**Searching crystals of three elements for a wanted Fermi velocity**

The task: among 9 crystals of three elements, find one whose Fermi velocity is 6.415 ×10⁵ m/s, within 0.200 ×10⁵ m/s. We run PBEsol in Quantum ESPRESSO 7.5 for one crystal at a time. First, the mean nearest-neighbour distance of every candidate. Earlier calculations give these values:

```
candidate	structure	mean nearest-neighbour distance (Å)
CaHfAs2	R-3m	2.76
LiAl2Ru	Heusler	2.59
TaVH	Cm	1.82
YInAu2	Heusler	2.98
MgNiAs	half-Heusler	2.48
NiCuIr2	I4/mmm	2.59
InCuO2	P-6m2	2.15
ScAlPd2	Heusler	2.73
FeNi2Pt	P2/m	2.55
```

Earlier results for crystals of three elements show that those with a larger mean nearest-neighbour distance mostly have a higher Fermi velocity. We use this to guide the choice. First candidate: NiCuIr2. Its Fermi velocity is 2.873 ×10⁵ m/s. The result is too low. We move to a larger mean nearest-neighbour distance and take CaHfAs2 (2.76 Å). It gives 6.407 ×10⁵ m/s. This is the crystal we were looking for.